**Biaxial strain in the (11-20) plane as a control parameter for the band gap of TeO3 (R-3c)**

The band gap of TeO3 (R-3c) was calculated with VASP 6.6.1 at the MS-B86bl level for several values of the biaxial strain in the (11-20) plane, until a value of 1.799 eV was reached within 0.020 eV. The search is limited to the values -4.5, -3, -1.5 and 0 %, at which calculations can be performed.

At -4.5 %, a value of 1.835 eV was obtained. The first run sat at the edge of the available settings and exceeded the target. The search therefore moved inward to -1.5 %, where the result was 1.607 eV. With the target between the values obtained at -4.5 % and -1.5 %, the setting -3 % was tried next, giving 1.745 eV. No setting was found that meets the tolerance. The results for -4.5 % and -3 %, two neighbouring settings, lie on either side of 1.799 eV. With 1.835 eV, -4.5 % comes closest. Interpolating linearly between the two results gives an estimate of about -3.9 %.